# The mean nearest-neighbour distance of crystals of space group C2/c: a screening for a specified value

Calculations with LDA in SIESTA are used to find which of 11 crystals of space group C2/c has a mean nearest-neighbour distance of 2.198 Å to within 0.050 Å, treating one candidate at a time.

For all candidates, the mean atomic mass is available beforehand, as listed below.

| candidate | mean atomic mass (u) |
|---|---|
| Sn3TeSe2 | 106.9 |
| Ge3TeSe2 | 83.9 |
| Ca2In2O5 | 43.3 |
| LiMgBO3 | 15.0 |
| Sc2GaN3 | 33.6 |
| Pb3TeSe2 | 151.2 |
| PdP2 | 56.1 |
| ZrH4 | 19.1 |
| AuSb4 | 136.8 |
| YTaO4 | 55.6 |
| SbO2 | 51.3 |

Among crystals of space group C2/c, earlier results indicate that a higher mean atomic mass mostly goes with a larger mean nearest-neighbour distance. The search uses this as a guide.

The search starts with Ge3TeSe2, for which the calculation gives 2.799 Å.

To bring the result down, a candidate with a lower mean atomic mass is needed. The next calculation is for Sc2GaN3, with a mean atomic mass of 33.6 u, and gives 2.163 Å.

The result matches the target of 2.198 Å within the tolerance, so this crystal is the one sought, found after two runs.